Which of the films that contain silicon has the wanted ionisation energy?

Here it is shown how one of 10 films that contain silicon can be found with an ionisation energy within 0.20 eV of 4.79 eV. Each calculation is made with HSE06@PBE in GPAW and covers a single candidate. Before these calculations, the crystal structures had been relaxed with LDA.

The table below gives the band gap for each candidate, as obtained in earlier calculations.

```
candidate         crystal structure                     film  band gap (eV)
Si6SbN5O3(110)                    –  14 Å, Sb at the surface          1.228
Ge2SiN4(010)                 P2_1/m                    7.5 Å          2.222
Si15Sb2N18(0001)                  –   7 Å, Sb at the surface          2.352
ZrSiO4(110)                I4_1/amd                    7.0 Å          6.298
ZnSiN2(11-20)                   R3m                    6.1 Å          2.850
LiSi2N3(110)                 Cmc2_1                   13.7 Å          5.089
Si2N2O(010)                  Cmc2_1                    8.2 Å          4.502
In2Si2O7(110)                  C2/m                   10.3 Å          4.371
Si3N4(0001)                  P6_3/m                    7.2 Å          3.299
Si2Ge3Sn(010)                  Imm2         18.0 Å, H-capped          1.054
```

In earlier results for films that contain silicon, crystals with a larger band gap mostly showed a higher ionisation energy. Candidates are therefore picked with this trend in mind.

To begin with, the ionisation energy of Si2N2O(010) is calculated. It is 7.44 eV. The result lies above the target. For this reason Si6SbN5O3(110) is taken next, as its band gap is smaller (1.228 eV). A value of 5.34 eV is obtained. This result is too high, so a crystal with a smaller band gap is chosen next: Si2Ge3Sn(010), whose band gap is 1.054 eV. It gives 4.43 eV. The search ends without a match. From the results obtained so far and the rule used to guide the search, the wanted crystal is expected to have a band gap between 1.054 eV and 1.228 eV, but none of the untried candidates falls in that range. The closest result, 4.43 eV, was obtained for Si2Ge3Sn(010).